### Finding a target formation energy among crystals of 5 elements

The task is to find, among 10 crystals of 5 elements, one with a formation energy of -3.20 eV/atom, to within 0.10 eV/atom. Each candidate is calculated separately with SevenNet-l3i5 in SevenNet 0.13.0.

The mean atomic mass of each candidate is already known and is listed in the table below.

| candidate | structure | mean atomic mass (u) |
|---|---|---|
| NiPt4WMoSi5 | Pm | 104.94 |
| HfTiTaNbO8 | Cmm2 | 52.35 |
| Ti2CoCu2Pt2Ru | Pmmm | 96.62 |
| LaScTiAlO6 | R3 | 35.47 |
| HfTiTa4Nb2C8 | P-1 | 77.00 |
| BaSrLiReO6 | F-43m | 51.41 |
| AlGa2Cd3Bi3Te3 | Cm | 126.12 |
| K3Ta2NbB2O12 | Amm2 | 39.29 |
| Hf4Si2GeSnO16 | P-4m2 | 50.73 |
| Al2GaCd3Bi3Te3 | Cm | 122.55 |

To choose among the candidates, we use what earlier results for crystals of 5 elements show: a higher mean atomic mass mostly comes with a higher formation energy.

First calculated is NiPt4WMoSi5, and the result is -0.48 eV/atom. Because this is too high, we try LaScTiAlO6, which has a lower mean atomic mass (35.47 u), and obtain -3.14 eV/atom. This crystal is the one that was looked for, so the search ends here.